We search 11 crystals that contain titanium for one with a Debye temperature of 835.9 K within 10.0 K, calculating the Debye temperature with SevenNet-0 in SevenNet for one candidate at a time. We list the known mean atomic mass of all candidates below.

| candidate | structure | mean atomic mass (u) |
|---|---|---|
| Ti6AlSn | P-6m2 | 54 |
| Ti5CN4 | Immm | 31 |
| TiAl | P4/mmm | 37 |
| TiRu | CsCl type | 74 |
| Ti2TaVO8 | P1 | 38 |
| Cs2TiPCl | P-6m2 | 76 |
| Ba4Hf2TiNbO12 | I4/mmm | 62 |
| Zr2TiSiO8 | I-4 | 32 |
| Sr2TiNbO6 | Fm-3m | 41 |
| HfTiO | P2/c | 81 |
| TiWSi2 | Pmc2_1 | 72 |

The choice follows a trend from earlier results for crystals that contain titanium: those with a higher mean atomic mass mostly show a lower Debye temperature.

We start with Zr2TiSiO8, whose Debye temperature comes out at 471.2 K.

To bring the value up, we select Ti5CN4, whose mean atomic mass of 31 u is lower, and obtain 838.8 K.

The result identifies this crystal as the one sought.